The question is which of 14 crystals of four elements has a maximum zone-centre phonon frequency without LO shift of 404.1 cm⁻¹, within 20.0 cm⁻¹. The maximum zone-centre phonon frequency without LO shift is calculated with PET-OMAD-S in UPET 0.3.1, one candidate at a time.

The bulk modulus of each candidate is known from earlier calculations and is listed in the following table.

| candidate | structure | bulk modulus (GPa) |
|---|---|---|
| Ti2NbAl10W3 | P4mm | 138.59 |
| GaInSbP | Pmm2 | 55.68 |
| Rb2NbSbO6 | Fm-3m | 166.89 |
| Ti2VCN2 | I4/mmm | 275.01 |
| ZnCd4Se3S2 | Imm2 | 55.94 |
| HfNbAlC | P-3m1 | 142.50 |
| Cu2HgPbTe4 | I-42m | 46.80 |
| Sc4AlInN6 | Cm | 202.40 |
| BaAlGeH | P3m1 | 46.94 |
| ZrTaCN | P4/mmm | 269.77 |
| NbWAsP3 | Cm | 161.84 |
| Ti3NbSi2Ge2 | Pmm2 | 142.43 |
| ZnHg5SeS5 | P2 | 59.03 |
| GaAuSnS4 | I-4 | 36.06 |

Among crystals of four elements, a higher bulk modulus has in earlier results mostly gone with a higher maximum zone-centre phonon frequency without LO shift, which served as a guide in choosing the next candidate.

For HfNbAlC, the first crystal calculated, the maximum zone-centre phonon frequency without LO shift is 625.1 cm⁻¹. This is too high, so a crystal with a lower bulk modulus is taken next: ZnHg5SeS5, with a bulk modulus of 59.03 GPa. It gives 284.1 cm⁻¹. The result lies below the target, and the search moves to a higher bulk modulus. For Ti2NbAl10W3 (138.59 GPa) the calculation yields 359.8 cm⁻¹. Too low a value calls for a higher bulk modulus, so Ti3NbSi2Ge2, with 142.43 GPa, follows and gives 412.0 cm⁻¹. This crystal is therefore the one that was sought, and the search ended there.